At which pressure does the volume per atom of WMoN2 (P3m1) reach 9.87 Å³, within 0.01 Å³? We answer this with PET-MAD-S 1.6 calculations in UPET. The setting must come from the list 0, 2, 4 and 6 GPa, as these are the only values at which a run is possible.

The first run, at 0 GPa, gives 10.07 Å³. So far the value is too high. Given that pressure lowers the volume per atom, the search turns to 4 GPa, where the calculation yields 9.94 Å³.

Drawing a straight line through the last two results, we expect the target at about 6.2 GPa. The nearest setting we can use is 6 GPa, which yields 9.87 Å³. This meets the target 9.87 Å³ within the tolerance and ends the search after three runs.